For Al3P2N (P3m1), the biaxial strain in the (11-20) plane is sought at which the band gap equals 0.309 eV to within 0.010 eV. The runs were made in GPAW with r2SCAN. Calculations can be carried out only at the following settings: -1.6, -0.8, 0, +0.8 and +1.6 %.

A first run was made at -0.8 %, giving 0.592 eV. A second run at 0 % was needed, because the value was too high and one run alone gives no direction. It yielded 0.585 eV.

Since the last step moved in the right direction but fell short, a run further on, at +1.6 %, was made and gave 0.303 eV. The result lies within the tolerance of the target, and no further runs are made. In total, three runs were required. The setting that would give exactly 0.309 eV is estimated at about +1.566 % by interpolation between the runs.